The search covers 16 films with (110) faces that contain oxygen and looks for a minimum direct gap of 2.56 eV within 0.10 eV. Each candidate is calculated in turn with PBEsol in the unnamed plane-wave code. Each candidate's mean nearest-neighbour distance, as obtained in earlier calculations, is given here.

| candidate | crystal structure | film | mean nearest-neighbour distance (Å) |
|---|---|---|---|
| Ca3CdO4(110) | P4/mmm | 7.1 Å | 2.330 |
| LaSO(110) | Cmce | 13.4 Å | 2.225 |
| SiO2(110) | rutile | 14.8 Å | 1.741 |
| ScTaO4(110) | P2/c | 11.0 Å | 1.908 |
| Mg3Zn2O5(110) | I4/mmm | 4.2 Å | 2.098 |
| GeO2(110) | rutile | 9.4 Å | 1.851 |
| YTaO4(110) | C2/c | 4.7 Å | 1.933 |
| MoSnO4(110) | I4_1md | 4.7 Å | 1.850 |
| WSnO4(110) | I4_1md | 4.8 Å | 1.836 |
| Ca2Ge3O8(110) | C2/m | 5.1 Å | 1.845 |
| Si2N2O(110) | Cmc2_1 | 14.1 Å | 1.659 |
| ThSiO4(110) | – | 13 Å, O at the surface | 1.758 |
| Sc2Si2O7(110) | C2/m | 10.1 Å | 1.709 |
| ZnMoO4(110) | P2/c | 10.8 Å | 1.822 |
| BeO(110) | P4_2/mnm | 4.9 Å | 1.538 |
| Li2VO2F(110) | C2/m | 7.9 Å | 1.909 |

Earlier results for films with (110) faces that contain oxygen indicate that those with a larger mean nearest-neighbour distance mostly have a smaller minimum direct gap, and the search uses this.

The first candidate is SiO2(110), with a minimum direct gap of 3.89 eV. This is too high, so the next candidate has a larger mean nearest-neighbour distance: YTaO4(110), with 1.933 Å. It gives 4.51 eV. For YTaO4(110), the result moved the wrong way despite its mean nearest-neighbour distance, so the rule of thumb is not exact. The search goes on. Next, with a larger mean nearest-neighbour distance: LaSO(110) (2.225 Å), giving 1.76 eV. A straight line through the last two results puts the target at a mean nearest-neighbour distance of about 2.140 Å. Of the remaining candidates, Mg3Zn2O5(110) comes nearest (2.098 Å) and gives 2.54 eV. This crystal is the one sought, and the search ends.